We look for the strain along [010] under uniaxial stress at which Ba4Nb2AlFeO12 (Amm2) has a density of 6.115 g/cm³. A difference of 0.005 g/cm³ is allowed. The runs use PBE in VASP 6.6.1. Only a fixed set of settings can be used. These are 0, +1.5, +3 and +4.5 %.

We begin with 0 % and obtain 6.219 g/cm³. From physics we know that stretching a crystal usually lowers its density. The current value is too high, so we move to +3 %. The result is 6.154 g/cm³. By a straight line through the last two runs, the target lies near +4.8 %. The nearest setting is +4.5 %. It yields 6.113 g/cm³. The result lies within the tolerance of the target value. We stop.